# A target formation energy among crystals of space group Pnma

Here 8 crystals of space group Pnma are searched for a formation energy of -0.81 eV/atom, within 0.02 eV/atom, with one candidate at a time calculated by PET-OMat-S in UPET. Listed below is the mean nearest-neighbour distance of each candidate, taken from earlier calculations.

```
candidate,mean nearest-neighbour distance (Å)
Ni2Si,2.320
MnB,1.987
PdGe,2.518
NiReP,2.257
CsGeBr3,2.941
NiGe,2.358
PtGe,2.514
HfSi,2.591
```

For crystals of space group Pnma, earlier results indicate that the formation energy is mostly lower where the mean nearest-neighbour distance is larger. The search uses this as a guide. To begin with, NiReP is calculated and yields -0.26 eV/atom. With the result above the target, HfSi is chosen for its larger mean nearest-neighbour distance of 2.591 Å. It gives -0.81 eV/atom. The crystal thus meets the target within the tolerance, and the search ended.